## Finding the strain along [001] under uniaxial stress that gives AlAgB4C4 (P2/m) a chosen uniaxial stress

The aim is to find the strain along [001] under uniaxial stress at which the uniaxial stress of AlAgB4C4 (P2/m) reaches -0.565 GPa, within 0.100 GPa. Calculations with PBE in GPAW answer this. Only the settings -1, -0.5, +0.5 and +1 % are accessible in the calculations.

Starting at +1 %, the calculation returns 0.937 GPa.
The value obtained so far was too high. It is known that more stretching needs more tensile stress. The next run therefore used +0.5 %, on the side this points to. It gave 0.494 GPa.
The last two runs suggest, by a linear estimate, a setting of about -0.70 %. The closest available one is -0.5 %. It gives -0.546 GPa.
This value is within the tolerance. The search ends after three runs.